We look for the biaxial strain in the (0001) plane that brings the volume per atom of GaP (wurtzite) to 20.36 Å³, with a tolerance of 0.05 Å³, using PET-OMAD-S calculations in UPET. The set of available settings is limited to -1.5, -0.75, 0, +0.75 and +1.5 %.

Starting at 0 %, we obtain 20.11 Å³.

Our value is too low. It is known that stretching a crystal usually gives it more volume, so the search continues with +0.75 %. This gives 20.35 Å³.

The target of 20.36 Å³ is met within the tolerance, and the search ends here.